Screening crystals that contain arsenic for a crystal with a given effective hole mass

The task is to find, among 10 crystals that contain arsenic, one whose effective hole mass is 0.444 mₑ, within 0.060 mₑ. Candidates are calculated one after another with RPBE in GPAW. These calculations start from structures that had already been relaxed with PBEsol.

The candidates and their minimum direct gap, as found in earlier calculations, are these:

| candidate | structure | minimum direct gap (eV) |
|---|---|---|
| Al5Ga2InAs6P2 | Pm | 1.37 |
| ScGaAs2 | P3m1 | 1.04 |
| AlInAsN3 | P2_1 | 1.48 |
| Si2As3PO14 | P1 | 2.70 |
| Li6AsN | P-6m2 | 1.17 |
| Al6Sb5As | Pm | 0.83 |
| Al5Ga2InSb2As6 | Pm | 0.74 |
| AlInAs2 | R3m | 0.72 |
| LiIn3As2Se2 | P-4m2 | 0.54 |
| Ga2InAsP2 | P3m1 | 0.87 |

Among crystals that contain arsenic, a larger minimum direct gap has mostly gone with a larger effective hole mass in earlier results, and this guides which candidate we try.

The calculation for Ga2InAsP2, our first candidate, gives an effective hole mass of 0.150 mₑ. Because the result is too low, ScGaAs2 is calculated next. Its minimum direct gap of 1.04 eV is larger, and it yields 0.219 mₑ. Drawing a straight line through the two latest results gives a minimum direct gap of about 1.59 eV. We take AlInAsN3, at 1.48 eV the closest of those left, and get 1.677 mₑ. A straight line through the last two results puts the target at a minimum direct gap of about 1.11 eV. Of the remaining candidates, Li6AsN comes closest, with 1.17 eV, and gives 0.433 mₑ. This is the crystal we were looking for, so the search ends here.